We search 10 point defects in crystals that contain mercury for a change in volume per atom of −2.0 % within 0.1 %. The change in volume per atom of each candidate is calculated separately with SevenNet-l3i5 in SevenNet 0.13.0.

The table below gives the distance to the site's neighbours of each candidate. All values come from earlier calculations.

```json
[
  {"candidate": "Cd2HgS3", "crystal structure": "Imm2", "defect": "In-doped, −0.75% biaxial strain in the (001) plane, cell of 30 atoms", "mean distance to neighbours (Å)": 2.511},
  {"candidate": "Hg5Te3Se2", "crystal structure": "R3m", "defect": "Ag-doped, cell of 30 atoms", "mean distance to neighbours (Å)": 2.796},
  {"candidate": "Cu2HgGeS4", "crystal structure": "Pmn2_1", "defect": "Cd-doped, cell of 32 atoms", "mean distance to neighbours (Å)": 2.580},
  {"candidate": "ZnHg4Te5", "crystal structure": "R3m", "defect": "As-doped, cell of 30 atoms", "mean distance to neighbours (Å)": 2.613},
  {"candidate": "GaCuHg2Se4", "crystal structure": "I-4", "defect": "Zn-doped, cell of 40 atoms", "mean distance to neighbours (Å)": 2.485},
  {"candidate": "CdHgS2", "crystal structure": "Pmm2", "defect": "16.7% As", "mean distance to neighbours (Å)": 2.621},
  {"candidate": "ZnHgSe2", "crystal structure": "R3m", "defect": "In-doped, −1% biaxial strain in the (0001) plane, cell of 28 atoms", "mean distance to neighbours (Å)": 2.615},
  {"candidate": "Cu2HgSiTe4", "crystal structure": "I-42m", "defect": "Ge-doped, cell of 40 atoms", "mean distance to neighbours (Å)": 2.662},
  {"candidate": "HgCdSe2", "crystal structure": "P-4m2", "defect": "25% Al, +0.5% biaxial strain in the (001) plane", "mean distance to neighbours (Å)": 2.479},
  {"candidate": "HgTe", "crystal structure": "zinc blende", "defect": "6.25% Bi", "mean distance to neighbours (Å)": 2.874}
]
```

Among point defects in crystals that contain mercury, a larger distance to the site's neighbours mostly goes with a larger change in volume per atom. This is known from earlier results. We use it to choose the next candidate.

For In-doped Cd2HgS3, the first candidate, the change in volume per atom is 0.0 %.

This result is too high, so the next candidate should have a smaller distance to the site's neighbours. It is HgCdSe2 with 25% Al, with a distance to the site's neighbours of 2.479 Å, and gives −2.1 %.

This value is within the tolerance. The search ends with this crystal, after two runs.